For Zn2TeS (P3m1), the pressure is sought at which the volume per atom equals 24.13 Å³ to within 0.03 Å³. The volume per atom is calculated with Stillinger-Weber using LAMMPS. The accessible settings are limited to 0, 0.5, 1 and 2 GPa, and the answer is therefore confined to these values.

The initial run at 0 GPa returned 24.28 Å³. The present result is too high, and because pressure lowers the volume per atom, the appropriate side of the range is clear. The next run, at 1 GPa, returned 24.02 Å³. According to a linear estimate based on the last two runs, the target lies at about 0.58 GPa. The nearest possible setting is 0.5 GPa, and it gave 24.15 Å³. The target is thus met within the tolerance, and the search concludes.